**Screening crystals of three elements for a chosen formation energy**

Which of 10 crystals of three elements has a formation energy of -0.46 eV/atom, within 0.03 eV/atom? To answer this, the formation energy was calculated one candidate at a time using r2SCAN in GPAW 26.7.0. The mean atomic mass of every candidate is already known and is listed in the table below.

\begin{tabular}{lrr}
\hline
candidate & structure & mean atomic mass (u) \\
\hline
Ti2AlC & P6\_3/mmc & 33.7 \\
Zr6NiGe2 & P-62m & 83.5 \\
ZrTaGe2 & P4/mmm & 104.4 \\
CoNi3Si4 & Pmc2\_1 & 43.4 \\
TaCo6W & P-6m2 & 89.8 \\
Cd6Sb3As & R-3m & 111.5 \\
In3As2P & C2 & 87.5 \\
YVS4 & I4\_1/amd & 44.7 \\
Sc4Cu3Au & Im-3m & 70.9 \\
MnAlCo2 & Pm-3m & 49.9 \\
\hline
\end{tabular}

Earlier results for crystals of three elements show that those with a higher mean atomic mass mostly also have a higher formation energy, and this trend was used to guide the choice of candidates. The first candidate is MnAlCo2, whose formation energy comes out as -0.32 eV/atom. Since the result is too high, I chose a crystal with a lower mean atomic mass next, namely CoNi3Si4 (43.4 u), and it gives -0.46 eV/atom. This value is sufficiently close to the target, so this crystal is the one the search was aiming for.